For Al2O3 (R-3c), the question was which thickness of a film with (0001) faces would bring the band gap to 4.845 eV, within 0.020 eV. Runs with PBE in CP2K were made to settle it. Runs could be carried out only at 4.4, 8.7, 13.1 and 17.5 Å, so the search was restricted to these settings.

At 17.5 Å, the first calculation gave 4.894 eV. With the first run at the end of the available range and its result too high, every remaining candidate lay on one side. We took 8.7 Å next and obtained 4.768 eV. The target lay between the results at 8.7 Å and 17.5 Å, so the next run was made at 13.1 Å, between the two. It gave 4.849 eV. This was within the tolerance of the target, and the search ended after three runs.